The task is to find the strain along [0001] under uniaxial stress that brings the mean nearest-neighbour distance of Re2PbO6 (R-3m) to 2.0064 Å within 0.0006 Å. I use PBE in VASP for each run. The settings available to me are -2.4, -1.2, 0, +1.2 and +2.4 %, and nothing in between.

I start at 0 %, which gives 2.0026 Å. The result is too low. I know that stretching a crystal usually moves its atoms apart, so the next setting is +2.4 %. It gives 2.0064 Å. I am now within the tolerance of the target and stop after two runs.